Screening point defects in crystals that contain germanium for a given maximum gap near the Fermi level

Target: maximum gap near the Fermi level = 2.051 eV ± 0.060 eV. Candidates: 10 point defects in crystals that contain germanium. Method: r2SCAN in GPAW 26.7.0, one candidate per run. Earlier calculations give the following values of distance to the site's neighbours for the candidates.

```
candidate  crystal structure                      defect  mean distance to neighbours (Å)
Si6Ge5C                   Cm                       20% P                           2.3035
SiGeSnN4                Imma  Sb-doped, cell of 28 atoms                           2.0853
GeS2                       –               25% Ga, sheet                           2.2881
Ga2GeS                 I-42d  Si-doped, cell of 32 atoms                           2.3904
Si5GeN8                   Cc  Ce-doped, cell of 28 atoms                           2.1714
CdGeP2                 I-42d                      25% In                           2.5647
ZnGeP2                 I-42d  In-doped, cell of 40 atoms                           2.5225
SiGe3                    R3m  Al-doped, cell of 28 atoms                           2.4565
GeC                     P3m1                       5% Sb                           2.0878
Ge2SiN4               spinel  In-doped, cell of 28 atoms                           2.1424
```

The choice is guided by earlier results for point defects in crystals that contain germanium, in which a larger distance to the site's neighbours was mostly accompanied by a smaller maximum gap near the Fermi level. The first run, on Si6Ge5C with 20% P, yields 0.472 eV. Since the value lies below the target, Sb-doped SiGeSnN4 is chosen for its smaller distance to the site's neighbours of 2.0853 Å. It yields 2.135 eV. From a straight line through the two latest results, the distance to the site's neighbours sought is about 2.0963 Å, so GeC with 5% Sb, whose distance to the site's neighbours of 2.0878 Å is nearest among those remaining, is calculated next. It gives 2.036 eV. This crystal is the one sought, and the search ends after three runs.